Goal: a volume per atom of 13.186 Å³ for Na2AlBC2 (P-6m2), within 0.050 Å³, by choice of pressure. The runs are done with RPBE in VASP. The calculations can be set up for the following settings and no others: 0, 2, 4 and 6 GPa.

At 4 GPa, the first calculation yields 12.497 Å³.

So far the result is too low. We know that pressure lowers the volume per atom. This points to 0 GPa as the next setting, which gives 13.161 Å³.

This falls within the tolerance. The search is complete after two runs.